The task is to locate the biaxial strain in the (0001) plane at which Na2HCl (R-3m) reaches a maximum zone-centre phonon frequency without LO shift of 678.8 cm⁻¹, with a tolerance of 1.0 cm⁻¹. Calculations were done with PBEsol in Quantum ESPRESSO. Runs are available only at -2.4, -1.6, -0.8 and 0 %.

The first run, at 0 %, gives 650.9 cm⁻¹. Too low at the extreme setting means every candidate left lies on one side of it. The next run uses -0.8 % and returns 659.7 cm⁻¹.

Drawing a straight line through the last two results puts the target near -2.54 %. At -2.4 %, the nearest setting available, the result is 679.0 cm⁻¹. Since this is within tolerance, the search ends after three runs.

Each run discussed so far appears in the following table, listed in the order it was made.

| strain (%) | max. phonon at Γ, no LO shift (cm⁻¹) |
|---|---|
| 0 | 650.9 |
| -0.8 | 659.7 |
| -2.4 | 679.0 |